**Finding a crystal with a given minimum direct gap among crystals that contain gallium**

The question was which of 11 crystals that contain gallium has a minimum direct gap of 2.5 eV, within 0.1 eV. The minimum direct gap was calculated with WC in SIESTA, for one candidate at a time. Before these calculations, the structures were relaxed with PBEsol. Known values of the mean atomic mass for all candidates are listed below.

```
candidate,structure,mean atomic mass (u)
Al2Ga2SbAs3,Fmm2,67.49
AlGa7P8,P3m1,47.68
AlGa7As8,P3m1,69.65
YScGaN3,Imm2,40.93
Al5GaN6,P31m,24.06
Sc2GaN3,P3m1,33.61
GaAlP2,P-4m2,39.66
AlGa7N8,P3m1,39.19
Al4GaInP6,C222,39.86
Al4GaBN6,P3m1,22.71
GaInN2,P3m1,53.14
```

Earlier results for crystals that contain gallium show that those with a higher mean atomic mass mostly have a smaller minimum direct gap, and this was used to guide the choice of candidates. A value of 1.4 eV was obtained for GaAlP2, the first candidate. Too low a result was obtained, and the next candidate, Al5GaN6, was picked for its lower mean atomic mass of 24.06 u. Its result is 3.8 eV. By a linear estimate through the last two results, the target lies at a mean atomic mass of about 32.51 u. Among the remaining candidates, Sc2GaN3 is closest, at 33.61 u, and gave 2.5 eV. This lies within the tolerance, and the search was stopped after three runs, with this crystal as the result.